Suppose we want the mean nearest-neighbour distance of LiScF4 (R-3m) to be 2.1109 Å, give or take 0.0020 Å. What pressure is needed? Calculations with PBE, using Quantum ESPRESSO, will tell us. You cannot pick any setting you like, though. A run can be carried out at 0, 1.5, 3 and 6 GPa only.

At 0 GPa, the first run comes out at 2.1209 Å. So far the value is too high. Since pressure usually brings the atoms closer together, the next setting to try is 1.5 GPa, which gives 2.1112 Å. This is near enough to 2.1109 Å, so we stop after two runs.